The aim is to find, among 10 crystals with the half-Heusler structure, a crystal whose Debye temperature equals 310 K to within 9 K. Candidates are evaluated successively by PBE calculations with ABINIT.

The following table gives the volume per atom of the candidates, taken from previous calculations.

| candidate | volume per atom (Å³) |
|---|---|
| ScNiSb | 19.098 |
| NaLiS | 20.126 |
| NbFeSb | 17.613 |
| TaFeSb | 17.579 |
| ScPdSb | 21.638 |
| AlInAu | 21.578 |
| ZrCoP | 15.460 |
| ZrCoAs | 16.599 |
| AlInHg | 25.187 |
| ScPtSb | 21.728 |

Among crystals with the half-Heusler structure, previous calculations indicate that a larger volume per atom generally accompanies a lower Debye temperature, and the selection is made accordingly.

We begin with NbFeSb, for which the Debye temperature comes out as 391 K. With the result too high, NaLiS is selected for its larger volume per atom (20.126 Å³). Its calculated value is 311 K. This identifies the crystal sought, and no further candidates need to be examined.